The task is to find which of 8 crystals that contain oxygen has an effective electron mass of 1.189 mₑ, within 0.040 mₑ. The effective electron mass is calculated for one candidate at a time with mTASK in VASP. Structures were taken from a prior relaxation with r2SCAN.

Values of minimum direct gap for each candidate, from earlier calculations, are listed below.

| candidate | minimum direct gap (eV) |
|---|---|
| Si2GeSnO8 (Pm) | 4.178 |
| TiSi2GeO8 (Pm) | 2.431 |
| LiTaO2 (P6_3/mmc) | 2.370 |
| NaTaO2 (P6_3/mmc) | 2.382 |
| Al2CO (I-42d) | 3.425 |
| SrCaZr2O6 (P4/mmm) | 4.962 |
| Ca2TaAlO6 (Fm-3m) | 4.928 |
| HfSi2GeO8 (Pm) | 3.522 |

Earlier results show that effective electron masses of crystals that contain oxygen mostly fall as their minimum direct gaps rise. The choice of candidates follows this.

1. Starting with SrCaZr2O6, the result is 0.539 mₑ.
2. Since the value is below the target, Al2CO is chosen next for its smaller minimum direct gap of 3.425 eV. It yields 0.351 mₑ.
3. The result for Al2CO does not follow the trend in minimum direct gap. The search is continued with this in mind. Since the value is below the target, LiTaO2 is chosen next for its smaller minimum direct gap of 2.370 eV. It yields 1.450 mₑ.
4. A linear estimate from the last two results gives a minimum direct gap of roughly 2.621 eV. The closest remaining candidate is TiSi2GeO8 (2.431 eV), with a result of 1.210 mₑ.

This meets the target of 1.189 mₑ, so the search ends with this crystal after four runs.